The question is at what pressure the density of NbAl3 (I4/mmm) equals 4.564 g/cm³, give or take 0.010 g/cm³. Each run is a PBE calculation in GPAW. Keep in mind that runs are restricted to 0, 1.5, 3 and 6 GPa.

The first run, at 0 GPa, gives 4.507 g/cm³. We are too low at the moment. Since pressure raises the density, 3 GPa is the sensible next step. It comes out at 4.609 g/cm³. A linear estimate from the last two points puts the target near 1.7 GPa. We run the closest available setting, 1.5 GPa, and get 4.559 g/cm³. That is within the tolerance, so the search stops here.

Below is a summary of the runs, in the sequence they were carried out.

| pressure (GPa) | density (g/cm³) |
|---|---|
| 0 | 4.507 |
| 3 | 4.609 |
| 1.5 | 4.559 |